The task is to find, among 11 crystals of space group R-3m, a crystal whose transverse speed of sound is 2.426 km/s within 0.100 km/s. Each candidate is calculated in turn with PBEsol, using VASP.

Before the search, the mean nearest-neighbour distance of each candidate is known from previous calculations, as listed below.

```
candidate  mean nearest-neighbour distance (Å)
NaInS2                                    2.69
KYF4                                      2.29
LiBiTe2                                   3.02
NaAsSe2                                   2.77
Na4HgAs2                                  2.77
Li6BiSb                                   2.82
TiMo2B6                                   1.94
Nb2AlN                                    2.35
LuY2B6                                    2.12
MgAl3Si8                                  2.50
TaMo2B6                                   1.95
```

The choice of candidate rests on a trend from earlier results for crystals of space group R-3m. Those with a larger mean nearest-neighbour distance mostly show a lower transverse speed of sound. Starting with TiMo2B6, the transverse speed of sound comes out as 5.425 km/s. This is too high, so the next candidate has a larger mean nearest-neighbour distance: NaAsSe2, at 2.77 Å. It gives 2.428 km/s. NaAsSe2 reaches the target, at 2.428 km/s, after two runs in total.